On the choice of biaxial strain in the (11-20) plane that gives SiO2 (P6_3/mmc) a desired volume per atom

The question here is at which biaxial strain in the (11-20) plane the volume per atom of SiO2 (P6_3/mmc) reaches 16.92 Å³, within 0.03 Å³, and calculations with PBE+D3(BJ) in CP2K are used to answer it. It should be kept in mind that the available settings are restricted to -3, -2, -1 and 0 %, and no calculation can be performed between or beyond them.

A first calculation at 0 % yields 17.24 Å³. It is known that stretching a crystal usually gives it more volume. With the current value too high, this fixes the side on which the search must continue, and the run with -1 % returned 17.07 Å³. A linear estimate from the last two results places the target at about -1.9 %, so the next run is made at -2 %, the closest setting available, and gives 16.90 Å³. This meets the target 16.92 Å³ within the tolerance, which concludes the search after three runs.